# Selecting from crystals that contain tin by density

Among 13 crystals that contain tin, we look for a density of 3.227 g/cm³, allowing a tolerance of 0.100 g/cm³. The density is computed with PBE in VASP, one candidate at a time. For all candidates, the mean atomic mass is known in advance, as given in the following table.

```
candidate            mean atomic mass (u)
Ga2Cd3SnO8 (Cm)                      51.7
SiGe2SnO8 (Pmmm)                     35.0
KLaSn2O6 (P4/mmm)                    51.1
Si4GeSn2CO16 (C2)                    28.8
CaMg2Sn2S5 (I4/mmm)                  48.6
ZnSnO2 (P-4m2)                       54.0
Zr3Sn3N8 (R3)                        53.0
GeSn2Pb (R3m)                       129.3
SnSb7 (R-3)                         121.4
SiGe4Sn (Imm2)                       72.9
GeSn3O8 (P3)                         46.4
Zr4Hf3Sn (Pmm2)                     127.4
Si6SnPb (R3m)                        61.8
```

Earlier results for crystals that contain tin show that those with a higher mean atomic mass mostly have a higher density. This tendency guides the choice among the candidates.

We start with Ga2Cd3SnO8, which gives 6.412 g/cm³.

Since the result is too high, the next candidate should have a lower mean atomic mass. We choose Si4GeSn2CO16, with 28.8 u, and obtain 3.244 g/cm³.

This crystal matches the target of 3.227 g/cm³ within the tolerance and is the one that was looked for.